To find which of 8 crystals that contain chlorine has a mean nearest-neighbour distance of 2.6008 Å within 0.0100 Å, calculations with PBEsol in VASP were carried out candidate by candidate. Known values of mean atomic mass for the candidates are given in the table.

| candidate | structure | mean atomic mass (u) |
|---|---|---|
| Ca6As3BrCl2 | P31m | 51.3 |
| ZnTl3Cl5 | I4/mcm | 95.1 |
| Cs2SeCl6 | Fm-3m | 61.9 |
| SrCl2 | Pnnm | 52.8 |
| Ca6As2Br3Cl3 | Pmmm | 52.6 |
| Cs2Pb2Br3Cl3 | Fmmm | 102.6 |
| Li2BrCl | Fd-3m | 32.3 |
| LiAlPCl | P6_3mc | 25.1 |

The selection was guided by earlier results for crystals that contain chlorine, in which a higher mean atomic mass is mostly accompanied by a larger mean nearest-neighbour distance.

First, Ca6As3BrCl2 was calculated, yielding a mean nearest-neighbour distance of 2.8180 Å.

A crystal with a lower mean atomic mass was needed after this high value, and LiAlPCl, at 25.1 u, was calculated, giving 2.3335 Å.

According to a linear estimate, a mean atomic mass of about 39.6 u is required. The nearest candidate left is Li2BrCl, at 32.3 u, which gave 2.5981 Å.

This crystal is thus the one that was looked for, and no further candidates were calculated.